The question addressed here is which of 11 crystals that contain aluminium has a minimum direct gap of 1.94 eV, within 0.10 eV. The minimum direct gap is calculated for one candidate at a time with HISS in the unnamed code. Previous calculations have established the mean nearest-neighbour distance of each candidate, and these values are summarized in the table.

| candidate | structure | mean nearest-neighbour distance (Å) |
|---|---|---|
| AlCu2BS4 | I-4 | 2.068 |
| Al3InP4 | Pmm2 | 2.380 |
| Zn2AlAgTe4 | I-42m | 2.646 |
| Al2In2P3N | Pmm2 | 2.199 |
| Al2GaIn2As5 | R3m | 2.478 |
| AlGa2Ag3O6 | C2/m | 1.973 |
| AlGa2Au3O6 | C2/m | 1.971 |
| AlGa2Cu3O6 | C2/m | 1.875 |
| NaZn2AlTe4 | I-42m | 2.670 |
| ZnAlCuSe3 | Cm | 2.388 |
| Li3AlGa2O6 | P-31m | 1.985 |

The choice of candidates rests on earlier findings for crystals that contain aluminium, according to which their mean nearest-neighbour distances and minimum direct gaps mostly vary in opposite directions.

The initial candidate, Al2In2P3N, gives a value of 1.28 eV. Since the value falls short of the target, the search turns to a crystal with a smaller mean nearest-neighbour distance, namely Li3AlGa2O6 (1.985 Å). The result is 8.08 eV. Since the value exceeds the target, the search turns to a crystal with a larger mean nearest-neighbour distance, namely AlCu2BS4 (2.068 Å). The result is 3.49 eV. The search ended without a match. The results obtained and the rule that guided the search indicate that the sought crystal would have a mean nearest-neighbour distance between 2.068 Å and 2.199 Å, yet none of the remaining candidates falls within that range. The closest result was that of Al2In2P3N, at 1.28 eV.